## Picking one of the films that contain aluminium by its electron affinity

The task was to find a crystal with an electron affinity of 4.092 eV, within 0.060 eV, among 13 films that contain aluminium. Calculations used r2SCAN in GPAW, one crystal after another. The band gap of every candidate was already known from earlier calculations. Here they are.

| candidate | crystal structure | film | band gap (eV) |
|---|---|---|---|
| AlAs(11-20) | wurtzite | 6.0 Å | 1.390 |
| MgAl2C2(10-11) | P-3m1 | 5.2 Å | 1.556 |
| Al2InSb3(11-20) | P3m1 | 8.9 Å | 1.078 |
| Al2AsP(11-20) | R3m | 3.9 Å | 2.523 |
| AlGaInAs3(10-10) | P6_3mc | 7.1 Å | 1.268 |
| AlSb(110) | – | 9 Å, Sb at the surface | 1.052 |
| Al2PN(11-20) | P3m1 | 3.5 Å | 3.087 |
| Al2InP3(11-20) | P3m1 | 4.0 Å | 2.522 |
| Al4Sb2AsP(010) | Cm | 6.2 Å | 0.362 |
| Al2SbAs(11-20) | P3m1 | 8.4 Å | 1.673 |
| Al2O3(11-20) | R3m | 9.1 Å | 4.147 |
| Al3SbAs2(110) | – | 12 Å, Sb at the surface | 0.733 |
| Al2InN3(110) | Cmc2_1 | 4.9 Å | 1.325 |

We relied on a trend seen in films that contain aluminium. Where the band gap was larger, the electron affinity was mostly smaller. The next candidate was picked on that basis. The search began with Al2InSb3(11-20), which gave 3.953 eV. This was too low. We picked Al3SbAs2(110), with a smaller band gap of 0.733 eV. The result was 4.228 eV. A straight line through the last two results put the target at a band gap of about 0.904 eV. Of the crystals left, AlSb(110) came nearest, with 1.052 eV. It gave 4.085 eV. This crystal met the target of 4.092 eV. The search ended.